Determination of the strain along [111] under uniaxial stress that yields a target volume per atom in K3AuO (Pm-3m)

This section determines the strain along [111] under uniaxial stress at which the volume per atom of K3AuO (Pm-3m) equals 29.411 Å³ to within 0.010 Å³, using PBE+rVV10L calculations in VASP 6.6.1. The set of settings at which runs are possible is limited to 0, +0.8, +1.6 and +2.4 %.

The initial run is made at +0.8 % and yields 29.223 Å³.

The current value is too low. It is known that stretching a crystal usually gives it more volume. The search therefore moves to +2.4 %, which yields 29.416 Å³.

This value meets the target of 29.411 Å³ within the tolerance, and no further run is needed.